**ZrHf2S6 (R-3): solving for the biaxial strain in the (0001) plane at a wanted band gap**

For ZrHf2S6 (R-3), I searched for the biaxial strain in the (0001) plane that gives a band gap of 2.55 eV within 0.01 eV, using PBE0@PBE in GPAW 26.7.0. The structures had been relaxed with PBE+D3(BJ) beforehand. There are no runs outside 0, +0.75, +1.5 and +2.25 %, so intermediate settings cannot be checked.

Starting at +1.5 % gives 2.50 eV.

That is too low, and one run does not show which direction helps, so I ran +2.25 % as well: 2.55 eV. That is close enough to 2.55 eV to be within the tolerance, so no further runs are needed.